Calculations with PET-MAD-S 1.6+D3(BJ) in UPET, done for one candidate at a time, are used to find which of 14 crystals that contain oxygen has a longitudinal speed of sound of 4.25 km/s, within 0.20 km/s. The table below lists the volume per atom of each candidate, taken from earlier calculations.

| candidate | structure | volume per atom (Å³) |
|---|---|---|
| SnO2 | Pa-3 | 11.0 |
| SrHfO3 | cubic perovskite | 13.8 |
| SnSiO4 | P-42_1m | 9.8 |
| Ga3In3WO12 | R3 | 11.2 |
| CaAlBiO | P6_3mc | 22.0 |
| TaVCdO6 | P-1 | 12.4 |
| LiWBiO6 | Imma | 15.7 |
| AlInO3 | R32 | 10.4 |
| Si3GeO8 | P2/m | 8.1 |
| AgSbO3 | Fd-3m | 13.5 |
| TaSbO5 | Pm | 13.6 |
| V2AuSbO7 | C2 | 14.3 |
| HfSiSn2O8 | Cmmm | 10.9 |
| V2CdO6 | Fm-3m | 11.2 |

Among crystals that contain oxygen, a larger volume per atom has mostly gone with a lower longitudinal speed of sound in earlier results, and the search uses this as a guide. For AgSbO3, the first candidate, the result is 5.89 km/s. With the value above the target, LiWBiO6 is tried next for its larger volume per atom of 15.7 Å³. The result is 5.76 km/s. Too high. Moving to a larger volume per atom, the next choice is CaAlBiO (22.0 Å³), which yields 4.27 km/s. This is the crystal that was looked for, and the search ends here.